# Tuning the biaxial strain in the (001) plane to reach a chosen strain normal to the plane for Sc3AlGaN5 (I4mm)

Task: find the biaxial strain in the (001) plane that gave Sc3AlGaN5 (I4mm) a strain normal to the plane of −1.03 %, to within 0.10 %. The calculations were done with PBEsol in VASP 6.6.1. The available settings were -1.5, -0.75, +0.75 and +1.5 %, and no calculations were made between or beyond them.

Starting at −0.75 %, we found 0.56 %. Given a value that was too high, and given that a crystal that is stretched in a plane usually gets thinner across it, the search moved to +1.5 %. The calculation returned −1.02 %. With the result inside the tolerance around the target of −1.03 %, the search finished after two runs.